### Picking a crystal with a set ionisation energy from films with (100) faces

Which of these 15 films with (100) faces has an ionisation energy of 5.928 eV, give or take 0.100 eV? One candidate at a time, PBEsol calculations in Quantum ESPRESSO 7.5 answer that. All calculations start from structures already relaxed with PBE.

Earlier calculations give the band gap of every candidate, listed below.

```
candidate,crystal structure,film,band gap (eV)
ZnGeN2(100),Pna2_1,13.8 Å,0.993
Hf2SeO3(100),–,"10 Å, Se at the surface",0.905
BaCdSbF(100),P4/nmm,9.3 Å,0.810
ZrO2(100),Pca2_1,13.3 Å,3.593
Al5As2P3(100),–,"8 Å, As at the surface",1.279
LiNO2(100),Imm2,9.9 Å,2.551
AlNO4(100),I-4,9.2 Å,2.747
Si3Se2O4(100),–,"8 Å, Se at the surface",3.406
Si3GeO8(100),Cmmm,9.1 Å,2.868
Nb2O5(100),C2/m,6.5 Å,2.077
ZrHfTi2O8(100),I-4m2,3.4 Å,3.272
SnPbSe2(100),P4/nmm,8.7 Å,0.788
SrCdGeTe4(100),–,"13 Å, Te at the surface",0.578
Zr2Ti2SO7(100),–,"8 Å, S at the surface",2.719
YTaO4(100),I-4m2,6.0 Å,1.724
```

Among films with (100) faces, a larger band gap mostly goes with a higher ionisation energy, at least in earlier results. That is a useful guide here.

First up is SnPbSe2(100), which gives 4.510 eV. Too low. Moving to a larger band gap, the next candidate is Nb2O5(100) at 2.077 eV, giving 5.914 eV. This crystal matches 5.928 eV within tolerance, which ends the search.